### Zn2AlGa3O8 (R-3m): adjusting biaxial strain in the (0001) plane to reach a set minimum direct gap

This search aimed to find the biaxial strain in the (0001) plane that brings the minimum direct gap of Zn2AlGa3O8 (R-3m) to 4.52 eV, within 0.03 eV. All runs used HSE06@PBE in GPAW 26.7.0. The structures used here had been relaxed beforehand with PBEsol. Runs were only possible at -1.5, -0.75, 0, +0.75 and +1.5 %.

At 0 %, the first calculation gave 4.74 eV. Too high. With only one point the direction was unclear, so we ran a second calculation at -0.75 %, which gave 4.83 eV.

Drawing a straight line through the last two results put the target near +1.83 %. The closest setting we could use was +1.5 %. It gave 4.45 eV. The last two runs, joined by a straight line, pointed to about +1.09 %. The next run was at +0.75 %, the nearest available setting, and gave 4.60 eV. Neither +0.75 % nor +1.5 % gave a result within the tolerance, although 4.52 eV lay between their results and no setting exists between them. The nearer one was +1.5 %, at 4.45 eV. Interpolating linearly gave roughly +1.15 % for the target.